This section describes a search among 12 crystals of space group R-3 that contain oxygen for a transverse speed of sound of 3.74 km/s, with a tolerance of 0.09 km/s. Calculations are performed with SevenNet-l3i5 in SevenNet, one candidate at a time.

The volume per atom of each candidate, known from earlier calculations, is listed below.

| candidate | volume per atom (Å³) |
|---|---|
| Y2ScAlO6 | 11.684 |
| Li16Sb2N8O | 9.977 |
| Y2CdSiO6 | 12.166 |
| La2LuAlO6 | 12.917 |
| Li2NbAsO6 | 10.006 |
| La2ScAlO6 | 12.340 |
| Sc3GaO6 | 11.999 |
| La2TiSnO6 | 14.643 |
| Lu2CdSiO6 | 11.889 |
| Li2NbBiO6 | 11.732 |
| LiBiO3 | 13.066 |
| Li2NbSbO6 | 10.954 |

In earlier results for crystals of space group R-3 that contain oxygen, the transverse speed of sound is mostly lower when the volume per atom is larger. The selection of candidates is based on this.

The calculation of Y2CdSiO6 is carried out first and gives 2.91 km/s. The last result falls short of the target. A candidate with a smaller volume per atom is therefore calculated: Li2NbSbO6 (10.954 Å³), which yields 4.21 km/s. From the last two results, a linear estimate points to a volume per atom of roughly 11.392 Å³. Among those left, Y2ScAlO6 is closest with 11.684 Å³. It returns 3.73 km/s. The search ends here, since this crystal reaches the target of 3.74 km/s within the tolerance after three runs.